We search 9 crystals of space group R3m that contain phosphorus for a minimum optical phonon frequency of 62.2 cm⁻¹, within 2.0 cm⁻¹. Each candidate is calculated in turn with PBE+D3(BJ) in SIESTA 5.4.2.

The mean nearest-neighbour distance of each candidate is known from earlier calculations:

| candidate | mean nearest-neighbour distance (Å) |
|---|---|
| GaIn4Sb3P2 | 2.64 |
| GaInAsP | 2.49 |
| InBAsP | 2.16 |
| In5As4P | 2.63 |
| Cd2PI | 2.61 |
| Al2AsP | 2.40 |
| Mg2PCl | 2.48 |
| InBSbP | 2.20 |
| LuTlPI | 2.87 |

The choice is guided by earlier results for crystals of space group R3m that contain phosphorus. In these, the minimum optical phonon frequency is mostly lower where the mean nearest-neighbour distance is larger.

A first calculation on Mg2PCl gives 70.6 cm⁻¹. This is too high. A crystal with a larger mean nearest-neighbour distance is next: Cd2PI, with 2.61 Å. It gives 37.7 cm⁻¹. The linear estimate for the mean nearest-neighbour distance is about 2.51 Å. GaInAsP comes closest among the remaining candidates, at 2.49 Å. Result: 50.0 cm⁻¹. The search ends without a match. Based on the results so far and the search rule, the wanted crystal should have a mean nearest-neighbour distance between 2.48 Å and 2.49 Å. No untried candidate falls in that range. The closest result was for Mg2PCl, at 70.6 cm⁻¹.